Finding the biaxial strain in the (001) plane that gives Si2GeN4 (P2_1/m) the wanted minimum direct gap

Goal: find the biaxial strain in the (001) plane at which Si2GeN4 (P2_1/m) has a minimum direct gap of 3.67 eV, give or take 0.01 eV. Method: PBE in Quantum ESPRESSO. The settings we could run are -2, -1, 0, +1 and +2 %. Nothing in between was computed.

Starting at 0 % gives 3.62 eV. Below target. To see which way to go, the next run is at −1 %, with 3.67 eV. This one is inside the tolerance, and the search ends with two runs.